Searching crystals of space group Pn-3m for a target formation energy

We search 12 crystals of space group Pn-3m for one with a formation energy of 0.305 eV/atom, within 0.020 eV/atom. Each candidate is calculated in turn with PET-MAD-S 1.6 in UPET.

For each candidate the mean nearest-neighbour distance is already known from earlier calculations:

```
candidate  mean nearest-neighbour distance (Å)
Cd2H3F                                   2.248
Au2S                                     2.295
Mg3BeC2                                  2.258
Hg3As2                                   2.805
Hg3Bi2                                   3.033
Zn3As2                                   2.534
Ag2S                                     2.349
Cd2HF3                                   2.315
Zn3Sb2                                   2.722
Cu2S                                     2.131
Hg3P2                                    2.719
Zn3P2                                    2.443
```

The choice is guided by a trend seen in earlier results for crystals of space group Pn-3m: a larger mean nearest-neighbour distance mostly means a higher formation energy.

Our first choice is Cd2H3F, with a result of -0.195 eV/atom.

Since the value is too low, we move to Zn3As2, which has a larger mean nearest-neighbour distance (2.534 Å). The result is -0.056 eV/atom.

Too low, so we pick a larger mean nearest-neighbour distance. For Zn3Sb2, with 2.722 Å, we get 0.071 eV/atom.

That falls short. A crystal with a larger mean nearest-neighbour distance is next, namely Hg3As2 at 2.805 Å, giving 0.367 eV/atom.

To sum up the search: to reach 0.305 eV/atom, the wanted crystal would need a mean nearest-neighbour distance somewhere between 2.722 Å and 2.805 Å. This follows from the rule we used and from the results we already have. Among the candidates not yet tried, none has a mean nearest-neighbour distance in that range, so we end the search here. The best we reached was 0.367 eV/atom, for Hg3As2.